Thickness of a film with (010) faces that gives WSiGe (Pmmn) the wanted density of states near the Fermi level

This run series determines the thickness of a film with (010) faces at which the density of states near the Fermi level of WSiGe (Pmmn) reaches 0.64 states/eV per atom, within 0.02 states/eV per atom. Each run is a PBE calculation in GPAW. Runs are possible only at the following settings: 4, 8.1, 12.1 and 16.1 Å.

At 16.1 Å, the first run gives 0.56 states/eV per atom. The first run used the setting at one end of the range, and its value is too low. Only settings on one side of it remain. The next run uses 8.1 Å. It gives 0.71 states/eV per atom. One result at 8.1 Å and one at 16.1 Å lie on either side of the target. A run at 12.1 Å falls between these settings. Its result is 0.65 states/eV per atom. This meets the tolerance. The workflow ends the search.